This section searches 11 crystals of space group R3 that contain oxygen for a minimum direct gap of 2.431 eV, within 0.050 eV. Calculations are done individually with GPAW, using PBEsol. Geometry relaxation had been carried out with PBE and was not repeated here.

The mean atomic mass of each candidate is already known and is listed below.

| candidate | mean atomic mass (u) |
|---|---|
| YGa2InO6 | 43.9 |
| ScGa2InO6 | 39.5 |
| Ag6WSiO8 | 61.7 |
| Al2GaInO6 | 33.5 |
| Mg2TiGeO6 | 26.5 |
| HfTiCd2O6 | 54.7 |
| ScAlIn2O6 | 39.8 |
| TaNbAg2O6 | 58.6 |
| HfCd2SnO6 | 61.8 |
| Li2TiWO6 | 34.2 |
| KNaSb2O6 | 40.2 |

Earlier results for crystals of space group R3 that contain oxygen show that those with a higher mean atomic mass mostly have a smaller minimum direct gap. This guides the choice of candidates. First run: HfTiCd2O6, with a minimum direct gap of 2.303 eV. Too low. Moving to a lower mean atomic mass, the next run is YGa2InO6 (mean atomic mass 43.9 u), with a result of 2.317 eV. The result falls short of the target. The next candidate has a lower mean atomic mass: KNaSb2O6 (40.2 u), which gives 2.689 eV. The search terminates here, after three runs, with no crystal found. The current results, read against the search rule, indicate a mean atomic mass between 40.2 u and 43.9 u for the wanted crystal. No remaining candidate has a mean atomic mass within these limits. The closest computed value was 2.317 eV, for YGa2InO6.